# The biaxial strain in the (001) plane needed for a chosen mean nearest-neighbour distance in KGdCr2O6 (P4/mmm)

For KGdCr2O6 (P4/mmm), which biaxial strain in the (001) plane brings the mean nearest-neighbour distance to 2.0381 Å, within 0.0010 Å? We calculate it with PET-OMat-S, using UPET 0.3.1. Any run has to use one of -4.5, -3, -1.5 and 0 %. Settings in between are not available.

The first calculation is at 0 %, and it gives 2.0640 Å. The value so far is too high. Since stretching a crystal usually moves its atoms apart, the next setting to try is −3 %, and it gives 2.0490 Å. Fit a straight line to the last two results and the target lands at roughly −5.2 %. At −4.5 %, the nearest setting, we get 2.0381 Å. This is close enough to 2.0381 Å, within the tolerance. The search ends after three runs.